Finding the biaxial strain in the (0001) plane that gives TiMoN2 (P-6m2) a set Fermi velocity

At which biaxial strain in the (0001) plane does the Fermi velocity of TiMoN2 (P-6m2) come to 2.08 ×10⁵ m/s, within 0.01 ×10⁵ m/s? We find out with PBE in FLEUR. We can run the calculation only at -0.8, 0, +0.8 and +1.6 %.

We begin with 0 %. This gives 2.04 ×10⁵ m/s. This is below the target. We do not yet know the direction, so a second run at +0.8 % follows. It yields 1.99 ×10⁵ m/s. We draw a straight line through the last two results. It hits the target near -0.64 %. We run at -0.8 %, the closest setting, and get 2.08 ×10⁵ m/s. This meets the target of 2.08 ×10⁵ m/s. The search ends.

Each run from the steps above has one row in the table. The rows follow the order of the runs.

```
strain (%)  mean Fermi velocity (×10⁵ m/s)
0                                     2.04
0.8                                   1.99
-0.8                                  2.08
```